This study addressed the biaxial strain in the (0001) plane required for a mean nearest-neighbour distance of 2.4420 Å in Fe2Ni (P-3m1), within 0.0070 Å. The mean nearest-neighbour distance was calculated with CHGNet 0.3.0 using the chgnet package. Only the settings -3.6, -2.4, -1.2 and 0 % were available for the calculations.

We started at 0 % and obtained 2.4579 Å.

The value obtained so far was too high. Since stretching a crystal usually moves its atoms apart, the search moved to -2.4 %, which gave 2.3875 Å.

The target lay between the results at -2.4 % and 0 %, so the next run was made at -1.2 %, between them. It gave 2.4236 Å.

No setting satisfied the tolerance. The target of 2.4420 Å fell between the results for -1.2 % and 0 %, which are neighbours among the available settings. 0 % gave the nearest value, 2.4579 Å. A straight-line interpolation between the two results reached the target at about -0.6 %.

All runs described above are listed below in the order in which they were carried out.

| strain (%) | mean nearest-neighbour distance (Å) |
|---|---|
| 0 | 2.4579 |
| -2.4 | 2.3875 |
| -1.2 | 2.4236 |